Find one of 11 crystals that contain gallium whose elastic constant C44 is 74.64 GPa, within 2.00 GPa. You compute the candidates one after another using SevenNet-0 in SevenNet.

The table below lists the formation energy of each candidate, taken from earlier calculations.

| candidate | formation energy (eV/atom) |
|---|---|
| GaIn2As3 (P3m1) | -0.25 |
| TiGaInAs3 (P3m1) | -0.30 |
| Ti2GaCo3 (P6_3/mmc) | -0.45 |
| AlGaO3 (R3) | -2.39 |
| GaBiO3 (P6_3/mmc) | -1.49 |
| Ga6AsN5 (P31m) | -0.22 |
| GaAuTeSe (R3m) | -0.30 |
| LuGaO3 (R-3) | -2.73 |
| Al2Ga4AsN5 (P3m1) | -0.64 |
| GaIn2As2P (P3m1) | -0.26 |
| Al4GaBN6 (P3m1) | -1.09 |

Past results for crystals that contain gallium guide the search. In these crystals a higher formation energy mostly means a lower elastic constant C44.

The first candidate is GaIn2As3, and its elastic constant C44 comes out as 17.72 GPa.

To raise the value, you take AlGaO3, with a lower formation energy (-2.39 eV/atom), and obtain 72.66 GPa.

The value is close enough to 74.64 GPa, so this crystal is the answer.